The strain normal to the plane of Co2Ni2RuSi10 (R-3m) should come to 1.463 %, within 0.200 %. Runs with PBEsol in VASP search for the biaxial strain in the (0001) plane that gives it. Settings are limited to -2, -1, +1 and +2 %.

The first run, at +2 %, gives -1.610 %.

The value so far is too low. Since a crystal that is stretched in a plane usually gets thinner across it, the next run uses -1 %, which gives 0.675 %.

From the last two runs, a straight line points to about -2.0 %. Running at the nearest setting, -2 %, gives 1.438 %.

The target, 1.463 %, is reached within tolerance, so the search ends here after three runs.